The question here is at which pressure the effective electron mass of MgCu2O4 (I4_1/a) reaches 2.206 mₑ, within 0.020 mₑ. We'll answer it with revPBE+D3(BJ) calculations in VASP 6.6.1. Before any of this, the crystal structures were relaxed using PBE. The runs are limited to 0, 1.5, 3 and 6 GPa, with nothing in between.

Our first run is at 0 GPa, and it comes out at 2.432 mₑ.

Here the first run already used the outermost setting and landed too high. With only one side left to try, we take 3 GPa, and the result is 2.215 mₑ.

So we're within the tolerance, and that ends the search.